Goal: an electron affinity of 5.04 eV (tolerance 0.10 eV) among 14 films that contain oxygen. Method: PBEsol+D3(BJ) in SIESTA, one candidate per run. The crystal structures were relaxed beforehand with PBEsol.

The table below gives the band gap of each candidate, taken from earlier calculations.

```
candidate        crystal structure    film  band gap (eV)
SiO2(110)                   C222_1  13.1 Å            2.0
SiGeO4(110)                 I4_1md   8.6 Å            2.9
AlGaO3(11-20)                  R3c   4.9 Å            2.0
ZnSnO3(0001)                   R-3  18.7 Å            1.8
InGaZnO4(11-20)                R3m   5.0 Å            1.2
Sb2O3(001)                    Pccn   5.4 Å            0.4
Ga2O3(100)                    C2/m  17.9 Å            2.1
In2Ag3BiO6(010)               C2/m  10.2 Å            1.6
SnO2(100)                     I4/m  16.0 Å            0.8
NaAlO2(11-20)                 R-3m   5.7 Å            3.8
NaAgO2(100)                   C2/m  11.2 Å            0.6
Si2N2O(010)                 Cmc2_1   5.5 Å            2.7
Al2O3(100)                    C2/m  17.3 Å            4.2
GeO2(110)                   rutile  12.5 Å            1.4
```

For films that contain oxygen, earlier results show that a larger band gap mostly goes with a smaller electron affinity, and I choose the next candidate on that basis. I started with Ga2O3(100) and obtained 4.93 eV. Since the value falls short of the target, I took SiO2(110), whose band gap is smaller at 2.0 eV. The result was 4.83 eV. The result for SiO2(110) moved away from the target, against the rule of thumb, so band gap alone does not settle the matter. I continued the search. To bring the value up, I picked ZnSnO3(0001), with a smaller band gap (1.8 eV), and got 4.99 eV. That matches the target of 5.04 eV within the tolerance, so this is the crystal I was after.